### Setting the minimum direct gap of Cd4TeSeS2 (Cm) through the choice of strain along [010] under uniaxial stress

Calculations with PBEsol in Quantum ESPRESSO determine at which strain along [010] under uniaxial stress the minimum direct gap of Cd4TeSeS2 (Cm) reaches 0.48 eV within 0.01 eV. The accessible settings are limited to -1.5, 0, +1.5 and +3 %.

At 0 %, the first run yields 0.36 eV. Too low, but with one run the direction is unknown. A second run at +3 % gives 0.48 eV. This meets the target within tolerance, which ends the search.